Searching among crystals that contain cadmium for a chosen band gap

We search 11 crystals that contain cadmium for one with a band gap of 4.8 eV, give or take 0.1 eV, running LDA (VWN) in FLEUR for one candidate at a time. The structures come from an earlier relaxation with r2SCAN, a different method from the one used here. Known beforehand for all candidates, the mean atomic mass is:

| candidate | structure | mean atomic mass (u) |
|---|---|---|
| InCdCuO3 | P3m1 | 56 |
| Ca3CdF8 | Pm-3m | 32 |
| KCdP | P4/nmm | 61 |
| AlTlCdTe4 | I-4 | 122 |
| SrCdO2 | P4/mmm | 58 |
| Mg2ZnCdSeS3 | Cm | 50 |
| CdTiO3 | R-3 | 42 |
| CdPbSe2 | P3m1 | 119 |
| CdSiP2 | I-42d | 51 |
| MgCd2Se3 | P3m1 | 81 |
| Cd4SeS3 | C2/m | 78 |

For crystals that contain cadmium, earlier results link a higher mean atomic mass to a smaller band gap in most cases. That guides which candidate comes next.

Cd4SeS3 goes first, with a band gap of 0.0 eV. That is too low, so we move to a crystal with a lower mean atomic mass: Ca3CdF8, at 32 u. It gives 4.8 eV. This crystal is the one the search looks for, so it stops here.